# Finding the biaxial strain in the (001) plane at which La2Sb (I4/mmm) reaches a chosen volume per atom

Suppose we need La2Sb (I4/mmm) with a volume per atom of 34.435 Å³, within 0.080 Å³. Which biaxial strain in the (001) plane achieves this? Calculations with PET-OMat-S in UPET will tell. Calculations are available only at the following settings: 0, +1.2, +2.4 and +3.6 %.

At 0 %, the first result is 32.927 Å³. Physics tells us that stretching a crystal usually gives it more volume. With the current value too low, the search moves to +2.4 %, which gives 33.940 Å³. Drawing a straight line through the last two points gives an estimate of about +3.6 %. We run the nearest setting, +3.6 %, and get 34.447 Å³. That value lies close enough to the target of 34.435 Å³, and the search stops after three runs.